Which of the crystals of space group P4mm has the wanted elastic constant C44: work so far

We are looking for a crystal among 14 crystals of space group P4mm whose elastic constant C44 is 187.6 GPa, to within 4.0 GPa. Each candidate is calculated with PET-OMat-S in UPET, one after the other.

The table below lists the volume per atom of each candidate, taken from earlier calculations.

| candidate | volume per atom (Å³) |
|---|---|
| MnCr3GaIn | 13.455 |
| MnFe3Ni2Pd2 | 12.775 |
| HfCrW2N2 | 12.000 |
| ScAl2GaN4 | 9.664 |
| Ba2Pd4As3P | 22.367 |
| AlRhRuMo | 14.162 |
| ZnFeCuMo | 13.346 |
| CoPd3Si2Ge2 | 14.472 |
| Y3Ti3Al2C2 | 18.773 |
| FeNiPtMo | 13.521 |
| TiCoAg2 | 15.793 |
| Au5Pt3 | 16.971 |
| TaCr2WN2 | 11.004 |
| AlCoCuRu | 12.420 |

Earlier results for crystals of space group P4mm show that those with a larger volume per atom mostly have a lower elastic constant C44. We use this to guide the choice of candidates.

1. The first candidate is TaCr2WN2, and its elastic constant C44 comes out as 110.4 GPa.
2. This falls short of the target. A candidate with a smaller volume per atom is needed, and ScAl2GaN4, with a volume per atom of 9.664 Å³, gives 189.9 GPa.

This crystal is the one we were looking for, so the search stops here.